We search for the biaxial strain in the (001) plane that brings the minimum direct gap of BaTiO3 (Amm2) to 2.917 eV, with a tolerance of 0.010 eV. Each run uses r2SCAN in Quantum ESPRESSO 7.5. Before the calculations, each structure was relaxed using PBEsol. The calculations can be set up for the following settings and no others: -2.4, -1.6, -0.8 and 0 %.

The first run, at 0 %, gives 2.939 eV.

The first result, taken at an end of the range, was too high. This leaves only one direction open. Running with -0.8 % gives 2.888 eV. The settings -0.8 % and 0 % are neighbours, and the target of 2.917 eV lies between their results. Neither result is within the tolerance. The closest is 0 %, with 2.939 eV. A straight line between the two results reaches the target at about -0.35 %.